Dependence of the Poisson's ratio of SnS2 (Fd-3m) on share of S replaced by Se

The share of S replaced by Se is varied until the calculated Poisson's ratio of SnS2 (Fd-3m) comes within 0.0004 of 0.2397. All runs use PBE in the unnamed code. Results may be obtained at 0, 25, 62.5, 75 and 100 %, but not at intermediate or other settings.

The initial run is made at 25 % and gives 0.2346. With the value too low and the trend unknown, the next run is placed at 62.5 %, giving 0.2388. A linear estimate from the last two runs places the target near 71 %. The closest available setting is 75 %, which gives 0.2399. As this is within the tolerance of the target value, no further runs were made. The search required three runs.

The runs described above are listed in the following table in the order in which they were carried out.

\begin{tabular}{lr}
\hline
share replaced (\%) & Poisson's ratio \\
\hline
25 & 0.2346 \\
62.5 & 0.2388 \\
75 & 0.2399 \\
\hline
\end{tabular}